### Strain along [0001] under uniaxial stress and the density of HfTiTa2Nb2C6 (P3m1)

Using LDA in the unnamed plane-wave code, I searched for the strain along [0001] under uniaxial stress at which HfTiTa2Nb2C6 (P3m1) has a density of 10.782 g/cm³, within 0.010 g/cm³. The answer has to come from runs at -1.2, 0, +1.2 and +2.4 %, as I cannot run at any other setting.

At 0 %, the first run gives 10.844 g/cm³. The current value is too high. From physics, stretching a crystal usually lowers its density. The next setting is therefore +2.4 %, and there the value is 10.711 g/cm³.

Drawing a straight line through the last two points puts the target at about +1.1 %. At +1.2 %, the closest available setting, the result is 10.778 g/cm³. The result meets the target of 10.782 g/cm³ within the tolerance, so the search ends after three runs.